### Tuning the in-plane stress of Cd2TeSe (R3m) through the biaxial strain in the (0001) plane

At which biaxial strain in the (0001) plane does the in-plane stress of Cd2TeSe (R3m) reach 1.5 GPa, within 0.2 GPa? Calculations with PBEsol in VASP are used to find out. No setting other than -2, -1, +1 and +2 % is available for a run.

Starting at -1 %, the calculation returns -0.8 GPa. The value so far is too low. Since more stretching needs more tensile stress, the next setting is +2 %. It gives 1.5 GPa. The search ends here, after two runs. The result is within the tolerance.